I want to find which of 13 crystals of three elements has a formation energy of -1.52 eV/atom, within 0.06 eV/atom. I calculate the formation energy one candidate at a time with LDA in VASP. I list the volume per atom of each candidate here, as known from earlier calculations.

```
candidate,volume per atom (Å³)
Zn6SeS5 (P3m1),19.152
Hf3Nb2C5 (R-3m),11.523
SiSnAs2 (P3m1),24.968
ZnCdSe2 (P3m1),24.422
MgHgSe2 (P-4m2),26.716
Ti3NiSi8 (Pm-3m),15.848
BeSiN2 (I-42d),8.181
HfSnSe4 (P2/m),24.292
GePbO4 (Pmn2_1),11.406
Hg2GeSe4 (Aem2),25.234
ZrWSi4 (F222),14.536
MnPt2Se3 (P-3m1),18.509
Hf4C3N (Pm-3m),11.781
```

Earlier results for crystals of three elements show that those with a larger volume per atom mostly have a higher formation energy. I use this to guide the choice.

The first candidate is HfSnSe4, and its formation energy comes out as -0.78 eV/atom. That is too high, so I take a crystal with a smaller volume per atom: Ti3NiSi8, with 15.848 Å³. It gives -0.19 eV/atom. The rule of thumb fails for Ti3NiSi8: the result moved away from the target. Clearly the volume per atom is not all that matters. I keep searching. To bring the value down I go to a smaller volume per atom: BeSiN2 at 8.181 Å³ gives -1.57 eV/atom. This crystal meets the target within the tolerance, and I stopped after three runs.